The task is to find, among 14 crystals of space group Pmmm, one whose mean nearest-neighbour distance is 2.70 Å to within 0.04 Å. Each candidate is calculated in turn with r2SCAN in VASP 6.6.1.

The mean atomic mass of all candidates is known beforehand and is given in the table.

| candidate | mean atomic mass (u) |
|---|---|
| ZrTi3Si4 | 43.40 |
| VWB4 | 46.34 |
| ZrHfSi2 | 81.47 |
| HfTi2NbSi4 | 59.93 |
| Ca3PbSe4 | 80.41 |
| TaBi2SbO8 | 70.72 |
| Cr3GaB4 | 33.62 |
| TaVSi2 | 72.02 |
| HfWO4 | 71.05 |
| Sn4SeS3 | 81.25 |
| Zr3TiO8 | 37.46 |
| Sc3AlN4 | 27.23 |
| TiVGe2 | 61.02 |
| ZrSi2SnO8 | 32.84 |

We can use what is known about crystals of space group Pmmm. In earlier results, those with a higher mean atomic mass mostly had a larger mean nearest-neighbour distance, and we choose the next candidate accordingly.

Our first calculation is for TaBi2SbO8, with a result of 2.04 Å. Too low. We therefore choose ZrHfSi2, with a higher mean atomic mass of 81.47 u, and obtain 2.71 Å. This crystal meets the target of 2.70 Å within the tolerance, so it is the one we were looking for. The search took two runs.